### Which pressure gives LiHfTiBiO6 (F-43m) the lattice parameter a we want?

The task is to find the pressure at which LiHfTiBiO6 (F-43m) has a lattice parameter a of 7.887 Å, within 0.007 Å, using PBEsol calculations in Quantum ESPRESSO 7.5. Here the choice is restricted: a run can be set up at 0, 3, 6, 9 and 12 GPa, but nowhere else.

A first calculation is made at 3 GPa. It returns 7.851 Å.

It is well established that pressure usually shortens the lattice parameters. Given that the current value is too low, 0 GPa is the natural next choice, and it yields 7.892 Å. Close enough: the search is complete.